## Adjusting the share of Hf replaced by Zr to set the lattice parameter c of HfO2 (P4_2/nmc)

We sought the share of Hf replaced by Zr at which the lattice parameter c of HfO2 (P4_2/nmc) reaches 5.1318 Å, within 0.0020 Å, using PBEsol calculations in VASP 6.6.1. Runs can be carried out only at 0, 25, 50, 75 and 100 %, with no intermediate settings.

A first calculation at 75 % gives a value of 5.1650 Å.

With the value above the target and only one point available, we added a run at 50 %, which yields 5.1536 Å.

According to a linear estimate from the last two runs, the target is reached at about 2 %. At 0 %, the closest available setting, we find 5.1309 Å.

This value is within the tolerance, so the search ends after three runs.